For W3Mo (Fm-3m), we look for the biaxial strain in the (001) plane giving a volume per atom of 16.073 Å³, accepting results within 0.040 Å³. The calculations use PET-MAD-S 1.6 in UPET. Runs are possible at -2, -1, 0, +1 and +2 % and at no other setting.

Starting at 0 % gives a value of 15.896 Å³. Because stretching a crystal usually gives it more volume and the current value is too low, the workflow selects +2 % as the next setting. It returns 16.298 Å³. The last two runs, joined by a straight line, point to about +0.9 %. Running at the nearest available setting, +1 %, gives 16.094 Å³. As this falls within the tolerance, the search is complete after three runs.